Goal: the share of Ga replaced by In that brings the lattice parameter b of Al5Ga3Sb4As4 (Cm) to 8.36 Å, within 0.01 Å. Each run is a calculation with HISS+SOC in the unnamed plane-wave code. Runs are possible only at the following settings: 0, 33.3, 66.7 and 100 %.

The first run, at 66.7 %, gives 8.51 Å. The value is too high, but one point does not show the direction. I try 0 % next, which gives 8.36 Å. The target of 8.36 Å is now met within the tolerance, so the search ends after two runs.